The mean nearest-neighbour distance of TiC (rock salt) is to be brought to 2.080 Å (tolerance 0.002 Å) by varying the thickness of a film with (001) faces. Each run uses r2SCAN in the unnamed code. Only the following settings are open for runs: 4.3, 8.6, 12.9 and 17.2 Å.

Starting at 12.9 Å, the result is 2.123 Å. Result too high, direction unknown from one point. Run at 4.3 Å gives 2.080 Å. That meets the target 2.080 Å within tolerance. Search stopped after two runs.